## Which of the films that contain mercury has the band gap we want

You wanted to know which of the 11 films that contain mercury has a band gap of 1.85 eV, within 0.07 eV. Since the band gap has to be calculated for one candidate at a time, I ran them one after another with PBEsol in VASP. Each candidate's mean nearest-neighbour distance was already available from earlier calculations, and the table below lists them.

| candidate | crystal structure | film | mean nearest-neighbour distance (Å) |
|---|---|---|---|
| Zn2Hg2TeS3(11-20) | – | 8 Å, Te at the surface | 2.37 |
| K4HgP2(11-20) | R-3m | 5.6 Å | 2.83 |
| Hg2TeSe(11-20) | R3m | 11.2 Å | 2.66 |
| MgZnHgTe3(11-20) | P3m1 | 4.5 Å | 2.65 |
| LiHg(110) | CsCl type | 11.5 Å | 2.81 |
| HgPt3(111) | Cu3Au type | 11.5 Å | 2.79 |
| ZnHgTeSe(11-20) | P3m1 | 8.6 Å | 2.50 |
| Hg5TeSe4(100) | I-4m2 | 4.4 Å | 2.60 |
| ZnHgSe2(11-20) | P3m1 | 8.3 Å | 2.46 |
| Hg2SeS(010) | Cm | 6.4 Å | 2.52 |
| ZnHgS2(11-20) | P3m1 | 5.9 Å | 2.32 |

For films that contain mercury, earlier results show the mean nearest-neighbour distance and band gap mostly move in opposite directions: where the mean nearest-neighbour distance is larger, the band gap is mostly smaller. That guided the choice.

For Hg2TeSe(11-20), the first one I calculated, the result was 0.30 eV.

Being too low, the result pointed to a crystal with a smaller mean nearest-neighbour distance. That was Zn2Hg2TeS3(11-20), at 2.37 Å, with a result of 1.45 eV.

That is too low, so next I took a crystal with a smaller mean nearest-neighbour distance: ZnHgS2(11-20), whose mean nearest-neighbour distance is 2.32 Å. It gave 1.83 eV.

This is therefore the crystal the search was meant to find, reached after three runs.